The question is at which biaxial strain in the (001) plane the density of TiNbN2 (P2/m) reaches 7.271 g/cm³, within 0.009 g/cm³. I approached it with LDA calculations in Quantum ESPRESSO 7.5. Calculations can only be run at the following settings: -0.8, 0, +0.8 and +1.6 %.

At 0 %, the calculation gives 7.207 g/cm³. At this point the result is too low. It is known that stretching a crystal usually lowers its density, so the search moves to -0.8 %. This gives 7.271 g/cm³. With the result inside the tolerance, the search stops at this point.